The question is at which strain along [010] under uniaxial stress the maximum zone-centre phonon frequency without LO shift of ZnCd2SeS2 (Imm2) reaches 315.39 cm⁻¹, within 0.40 cm⁻¹. It is answered by calculations with PBEsol in VASP. At settings other than -3.6, -2.4, -1.2 and 0 %, no runs could be done.

The calculation at 0 % serves as a starting point and gives 306.61 cm⁻¹.
The value from the first run is too low, and that run used the extreme setting. Accordingly, the search continues on the one remaining side with -1.2 %, which gives 309.80 cm⁻¹.
Drawing a straight line through the two most recent results gives an estimate of about -3.3 %. At the nearest available setting, -3.6 %, the value is 315.14 cm⁻¹.
This result is close enough to the target of 315.39 cm⁻¹, so the search stops here, after three runs in total.